# Searching among films that contain zinc for a given work function

Among 11 films that contain zinc, which reaches a work function of 3.96 eV to within 0.04 eV? GPAW 26.7.0 calculations with PBE, one candidate at a time, will tell. Table: mean nearest-neighbour distance of each candidate, from earlier calculations.

| candidate | crystal structure | film | mean nearest-neighbour distance (Å) |
|---|---|---|---|
| ZrHfZn2(110) | P4mm | 4.3 Å | 2.79 |
| Zn2NiCu(110) | – | 8 Å, Ni at the surface | 2.52 |
| LiZn3(0001) | P6_3/mmc | 8.7 Å | 2.72 |
| SrZnPdSi2(100) | I-4m2 | 8.5 Å | 2.60 |
| ZnAuGe2(100) | Pmn2_1 | 6.0 Å | 2.56 |
| ZnCu(110) | CsCl type | 12.5 Å | 2.57 |
| Mg2Zn(001) | – | 10 Å, Mg at the surface | 2.93 |
| Li3MgZn4(111) | – | 14 Å, Mg at the surface | 2.63 |
| MnZn(110) | CsCl type | 12.7 Å | 2.59 |
| ZnSiAsP(11-20) | R3m | 9.7 Å | 2.33 |
| ZnCuSeS(11-20) | P3m1 | 5.7 Å | 2.29 |

Among films that contain zinc, a larger mean nearest-neighbour distance has mostly gone with a smaller work function in earlier results, and the search uses this.

1. First run: ZnCu(110), giving 4.61 eV.
2. The result is above the target. We move to a larger mean nearest-neighbour distance and take ZrHfZn2(110) (2.79 Å), which gives 3.81 eV.
3. From the last two results, a linear estimate puts the target near a mean nearest-neighbour distance of 2.75 Å. The next candidate is therefore LiZn3(0001), with 2.72 Å. It gives 4.11 eV.

No crystal was found. Judging by the results and the search rule, the mean nearest-neighbour distance should lie between 2.72 Å and 2.79 Å, yet every remaining candidate falls outside this interval. Closest was ZrHfZn2(110), with 3.81 eV.